Finding the pressure at which Ti9Nb (P-6m2) reaches a set density of states near the Fermi level

The task is to find the pressure at which Ti9Nb (P-6m2) has a density of states near the Fermi level of 1.164 states/eV per atom, within 0.006 states/eV per atom. The runs use PBEsol in VASP. Only the following settings are available: 0, 5, 10 and 20 GPa.

Run one is made at 0 GPa and gives 1.242 states/eV per atom. At the outermost setting the value was already too high. The remaining settings therefore all lie on one side, and 10 GPa comes next, giving 1.167 states/eV per atom. That result is close enough to the target of 1.164 states/eV per atom, and the search stops after two runs.